The aim of this part is to find the pressure at which the mean nearest-neighbour distance of Al3AsP2 (P3m1) reaches 2.3846 Å, to within 0.0020 Å, using optB88-vdW calculations in CP2K 2026.2. Only the settings 0, 1, 2 and 4 GPa were available for the runs.

I started with a run at 0 GPa, which gives 2.3932 Å. It is known that pressure usually brings the atoms closer together. As the current value was too high, this pointed towards 2 GPa, and that run returned 2.3743 Å. A linear estimate from the last two runs puts the target near 0.9 GPa, so I chose the nearest available setting, 1 GPa, where the result is 2.3835 Å. This is close enough to the target of 2.3846 Å, so the search ended after three runs.

All the runs discussed so far are summarised below in the sequence in which they were performed.

| pressure (GPa) | mean nearest-neighbour distance (Å) |
|---|---|
| 0 | 2.3932 |
| 2 | 2.3743 |
| 1 | 2.3835 |